We ask which of 14 crystals of space group F-43m has a degree of spin polarisation near the Fermi level of 22.9 %, within 3.0 %. The degree of spin polarisation near the Fermi level is calculated with r2SCAN in VASP 6.6.1, one candidate at a time. The structures used here had previously been relaxed with PBEsol.

The table below lists the mean atomic mass of each candidate, which is already known.

| candidate | mean atomic mass (u) |
|---|---|
| FePd2Pt | 116 |
| MnCoRuSi | 61 |
| NbCo4W | 85 |
| KLaZrRuO6 | 47 |
| CoNi2Ru | 69 |
| ErYInCd | 121 |
| MnFeCoGe | 61 |
| MnCoNi2 | 58 |
| YZrFe4 | 67 |
| Co4WMo | 86 |
| ErScGaAu | 120 |
| ErAg4Re | 131 |
| SrCaTaRuO6 | 51 |
| CoNi2Pd | 71 |

Earlier results for crystals of space group F-43m show that those with a higher mean atomic mass mostly have a lower degree of spin polarisation near the Fermi level. This trend guides the choice among the candidates.

1. The search starts with CoNi2Pd, whose degree of spin polarisation near the Fermi level is found to be 70.5 %.
2. As the value is too high, the next candidate should have a higher mean atomic mass. For FePd2Pt, with 116 u, the calculation gives 29.7 %.
3. A linear estimate from the last two results suggests a mean atomic mass near 124 u. The closest remaining candidate is ErYInCd, with 121 u, which yields 52.3 %.
4. Against the guiding tendency, ErYInCd ends up further from the target, a reminder that the mean atomic mass is not all that counts. We carry on. Since the value is too high, we move to a crystal with a higher mean atomic mass, namely ErAg4Re at 131 u. Its result is 22.9 %.

The search thus ends with this crystal, which matches the target of 22.9 % within the tolerance. In total it took four runs.